Question: which of 15 crystals of space group P2/m has a formation energy of -1.5055 eV/atom, within 0.0900 eV/atom? The formation energy is calculated one candidate at a time with PBEsol in VASP.

Earlier calculations give the mean nearest-neighbour distance of each candidate:

```
candidate   mean nearest-neighbour distance (Å)
CaZn2AsP                                   2.50
ZrHfTiN3                                   2.19
LaLuF6                                     2.26
MnNiPdPt                                   2.64
Zr6HfVN8                                   2.23
Ti2RuMo                                    2.58
Co4PdPt2Rh                                 2.59
Nb6P5C                                     2.37
HfTa2NbN4                                  2.19
ZrGe3O8                                    1.92
ScAlIn2N4                                  2.19
Co4PdPt2Ir                                 2.60
Al6CoCu4Ru                                 2.47
NbW3                                       2.75
Al2CuAu                                    2.61
```

In earlier results for crystals of space group P2/m, mean nearest-neighbour distance and formation energy mostly rise together: a larger mean nearest-neighbour distance goes with a higher formation energy. The next candidate is chosen on that basis.

Run 1, Co4PdPt2Ir: 0.0393 eV/atom.

Above target. Next is LaLuF6, with a smaller mean nearest-neighbour distance of 2.26 Å: -4.1015 eV/atom.

Drawing a straight line through the last two results gives about 2.47 Å for the mean nearest-neighbour distance. Of those left, Al6CoCu4Ru (2.47 Å) is nearest: -0.2162 eV/atom.

From the last two results on a straight line, the target lies at about 2.40 Å in mean nearest-neighbour distance. The run on Nb6P5C (2.37 Å) gives -0.6962 eV/atom.

The search ended without a match. Based on the results so far and the search rule, the wanted crystal should have a mean nearest-neighbour distance between 2.26 Å and 2.37 Å, but none of the untried candidates falls in that range. The closest result was that of Nb6P5C, at -0.6962 eV/atom.